At which pressure does SiO2 (rutile) attain a lattice parameter a of 4.140 Å, to within 0.002 Å? This was determined from LDA calculations performed with CP2K 2026.2. Calculations are available only at the following settings: 0, 2, 4 and 8 GPa.

At 0 GPa, the calculation gives 4.154 Å. It is known that pressure usually shortens the lattice parameters. As the value so far was too high, the search moved to 4 GPa, where the result was 4.133 Å. The straight line through the last two points meets the target at roughly 2.7 GPa. We therefore ran 2 GPa, the nearest available setting, and obtained 4.144 Å. Although the target of 4.140 Å is bracketed by the results at the adjacent settings 2 GPa and 4 GPa, neither result lies within the tolerance. Of the two, 2 GPa comes closest, giving 4.144 Å. Interpolating linearly between them places the target near 2.7 GPa.